Crystals that contain zinc screened for a wanted minimum direct gap

Which of 10 crystals that contain zinc has a minimum direct gap of 3.9 eV, within 0.1 eV? We calculated the minimum direct gap with LAK in VASP, one candidate at a time. All structures were first relaxed with r2SCAN. The known mean atomic mass of every candidate is listed below.

| candidate | structure | mean atomic mass (u) |
|---|---|---|
| ZnHgSe2 | P3m1 | 106.0 |
| HgZnTe2 | R3m | 130.3 |
| ZnSnO2 | Pm | 54.0 |
| NaZnBO3 | C2/c | 24.5 |
| ZnHgS2 | R3m | 82.5 |
| Zn4SiSnO8 | I-4 | 38.3 |
| Zn2Cd3HgSe6 | Cm | 95.2 |
| ZnCd5Se5S | Cm | 87.9 |
| ZnGaInTe4 | I-4 | 108.6 |
| ZnRh2O4 | spinel | 47.9 |

The choice of candidates followed a trend from earlier results for crystals that contain zinc. In these, the minimum direct gap mostly falls as the mean atomic mass rises.

The first candidate is HgZnTe2. Its minimum direct gap is 0.3 eV.

The value is too low. The next candidate, NaZnBO3, has a lower mean atomic mass of 24.5 u and gives 3.9 eV.

The result lies within the tolerance. This crystal is the one sought for a target of 3.9 eV, found after two runs.